LaTeCl (P4/nmm): minimum direct gap against strain along [110] under uniaxial stress

Aim: find the strain along [110] under uniaxial stress at which LaTeCl (P4/nmm) has a minimum direct gap of 0.50 eV, within 0.01 eV. Method: PBEsol, run in FLEUR. Geometries come from an earlier relaxation with r2SCAN. Calculations are limited to -3.6, -2.4, -1.2 and 0 %.

Starting at 0 %, the value comes out at 0.59 eV. The first run used the setting at one end of the range, and its value was too high. Only settings on one side remain, so −1.2 % is next. It gives 0.56 eV. On a linear estimate the target lies at about −3.6 %. The nearest setting that can be used is −3.6 %. It gives 0.50 eV. That meets the target of 0.50 eV within the tolerance, so no further runs are needed.